To find a crystal among 10 crystals that contain zirconium whose longitudinal speed of sound equals 5.2 km/s within 0.1 km/s, we calculated the longitudinal speed of sound candidate by candidate using PET-OMat-S in UPET 0.3.1.

Earlier calculations provide the volume per atom for each candidate, and these values are collected in the following table.

```
candidate	structure	volume per atom (Å³)
CaZrC4	C2/m	13.1
Zr2HfO6	C2	25.3
ZrHf3CN3	R3m	12.0
Zr3HfCN3	R3m	12.3
Zr2PC	P-3m1	15.7
Zr6HfVN8	P2/m	11.7
ZrCoSi2	P4/mmm	14.3
Zr2FePd3	R-3m	16.9
Zr2MnAl	Heusler	17.9
ZrNi2PdSi4	Pm	14.4
```

Earlier results for crystals that contain zirconium show that those with a larger volume per atom mostly have a lower longitudinal speed of sound, and this trend guided the choice among the candidates.

The initial calculation, for Zr2PC, gives 6.7 km/s. This is above the target, so we turned to a crystal with a larger volume per atom, namely Zr2MnAl (17.9 Å³), which gives 5.2 km/s. This crystal is therefore the one sought, and the search ended after two runs.